## Tuning the lattice parameter c of In2SeS (R3m) by share of S replaced by Te

Search over share of S replaced by Te for In2SeS (R3m). Target lattice parameter c: 8.63 Å within 0.02 Å. Each run is a PET-OMat-S+D3(BJ) calculation in UPET. The choice is limited to 0, 33.3, 66.7 and 100 %. Runs at other settings are not possible.

The search starts at 66.7 %, which gives 8.77 Å. The value lies above the target. A second run at 100 % should show the direction. It gives 8.82 Å.

That step went the wrong way. Turning back to 33.3 % gives 8.64 Å. This lies within the tolerance. The search ends.